We look for the pressure at which the density of WS2 (P6_3/mmc) reaches 7.65 g/cm³ within 0.02 g/cm³, and answer this with MACE-MPA-0+D3(BJ) calculations in MACE. Only the settings 0, 1, 2 and 3 GPa are open to calculation.

Our first run uses 2 GPa and returns 7.93 g/cm³. The current result is too high. It is known that pressure raises the density. The search accordingly steps to 1 GPa, where the value becomes 7.80 g/cm³. A straight line through the last two runs reaches the target at about -0.2 GPa. The nearest available setting is 0 GPa, and it gives 7.65 g/cm³. With this value inside the tolerance, no further run is needed.